The task is to find the share of Cl replaced by Br that brings the density of In4N3Cl3 (Cm) to 5.55 g/cm³, within 0.03 g/cm³. Each run is a PBEsol calculation in VASP. Only the settings 0, 33.3, 66.7 and 100 % are open to us.

The first run, at 0 %, gives 4.90 g/cm³. The first run used an extreme setting. Its value is too low. Only settings on one side remain. The next run uses 66.7 %. It gives 5.34 g/cm³. By a linear estimate, the target lies at about 99 %. The nearest setting available is 100 %, which yields 5.54 g/cm³. That result is close enough to the target of 5.55 g/cm³. The search stops here.